**Search over biaxial strain in the (100) plane for a target volume per atom in Ga8As3P5 (Pm)**

This search fixes the biaxial strain in the (100) plane for which Ga8As3P5 (Pm) reaches a volume per atom of 23.012 Å³, give or take 0.020 Å³. Calculations: GFN1-xTB, tblite 0.8.0. We can run the calculations only at 0, +0.5, +1 and +1.5 %.

Starting point +1.5 %. Result: 23.474 Å³. We know that stretching a crystal usually gives it more volume. With the value too high, the next setting is +1 %, and it returns 23.315 Å³. From the last two runs a straight line gives roughly +0.05 %. We take 0 % as the nearest setting. Result: 23.000 Å³. This meets the target of 23.012 Å³, so no further runs are needed.